The task is to find the biaxial strain in the (001) plane that brings the volume per atom of AlCl3 (C2/m) to 22.2 Å³, within 0.1 Å³. Each run is a revPBE+D3(BJ) calculation in CP2K. Runs are available only at -2, -1, 0, +1 and +2 %.

First run: at 0 %, the result is 21.5 Å³. So far the value is too low. We know that stretching a crystal usually gives it more volume. The search therefore moves to +1 %. The result is 21.8 Å³.

The last two runs define a straight line. That line hits the target at roughly +2.3 %. The run at +2 %, the nearest setting, gives 22.2 Å³. This falls within the tolerance. No further runs are needed.